I looked for one of 13 crystals of space group I4_1/amd with a longitudinal speed of sound of 8.97 km/s within 0.10 km/s, calculating the candidates one by one with r2SCAN in the unnamed code. The candidates' volumes per atom, from calculations done earlier, are set out in this table:

```
candidate,volume per atom (Å³)
MgCr2O4,10.3
TaGaO4,11.0
HfNbC2,11.8
SrWO4,16.9
ZnCr2O4,10.3
TaBO4,8.8
HfO2,14.0
Co3Ni2Pt,11.6
Si,15.2
TaAlO4,10.6
NbO2,11.8
ZrO2,14.4
MnB,8.4
```

For crystals of space group I4_1/amd, previous results suggest that where the volume per atom is larger, the longitudinal speed of sound is mostly lower. I let that guide the search. HfNbC2 was calculated first and gave a longitudinal speed of sound of 7.35 km/s. Too low, so I moved to a crystal with a smaller volume per atom, namely MnB (8.4 Å³), which gave 8.90 km/s. This crystal fits the target, so no further candidates needed checking.